**Biaxial strain in the (001) plane as a control parameter for the density of SiC7 (P-43m)**

This section determines which biaxial strain in the (001) plane brings the density of SiC7 (P-43m) to 3.30 g/cm³ within 0.01 g/cm³, using PBEsol in VASP. Calculations are available only at 0, +0.8, +1.6 and +2.4 %.

At 0 %, the starting point, the value is 3.42 g/cm³. So far the value is too high. It is known that stretching a crystal usually lowers its density. The next run accordingly used +1.6 % and obtained 3.34 g/cm³. A straight line through the previous two results crosses the target at about +2.40 %. Taking the nearest available setting, +2.4 %, yields 3.30 g/cm³. The value falls within the tolerance, which ends the search after three runs.

The table below lists all runs described above in the order in which they were carried out.

| strain (%) | density (g/cm³) |
|---|---|
| 0 | 3.42 |
| 1.6 | 3.34 |
| 2.4 | 3.30 |